**Finding the biaxial strain in the (001) plane at which Cu2ZnSnSe4 (I-4) reaches a target volume per atom**

The aim is the biaxial strain in the (001) plane at which Cu2ZnSnSe4 (I-4) has a volume per atom of 22.03 Å³, to within 0.01 Å³. Calculations use PET-OMAD-S+D3(BJ) in UPET. Runs are restricted to -0.75, 0, +0.75 and +1.5 %, and the search is confined to these settings.

The search begins at 0 %, with a result of 21.86 Å³.

It is known that stretching a crystal usually gives it more volume. Because the current value is too low, the next run used +1.5 % and obtained 22.04 Å³.

Since the result is within the tolerance, the search ends.

Interpolating between the runs places exactly 22.03 Å³ near +1.417 %.